## Lattice parameter a of MgO (rock salt) and the pressure required for a given value

Which pressure gives MgO (rock salt) a lattice parameter a of 4.214 Å, to a tolerance of 0.004 Å? Runs with rigid-ion Morse in LAMMPS settle the question. Runs can be performed only at 0, 3, 6 and 12 GPa.

The initial run is made at 0 GPa and gives 4.240 Å. The last value was too high, and pressure usually shortens the lattice parameters. Accordingly, 6 GPa is tried next and yields 4.194 Å. A straight line through the last two runs reaches the target at about 3.4 GPa. The nearest available setting, 3 GPa, gives 4.216 Å. This falls within the tolerance of the target, so the search ends.